**Biaxial strain in the (100) plane required for a given Fermi velocity of FeCoB2 (Amm2)**

Calculations with LDA, carried out in CP2K 2026.2, are used to find the biaxial strain in the (100) plane that brings the Fermi velocity of FeCoB2 (Amm2) to 2.002 ×10⁵ m/s, within 0.006 ×10⁵ m/s. All structures were first relaxed with PBEsol. The data cover the settings 0, +1, +2 and +3 % and no others.

A first calculation at +1 % returns 2.078 ×10⁵ m/s. Too high, and with only one point the trend is unknown. A run at 0 % gives 2.005 ×10⁵ m/s. The search is complete after two runs, since the result lies within the tolerance.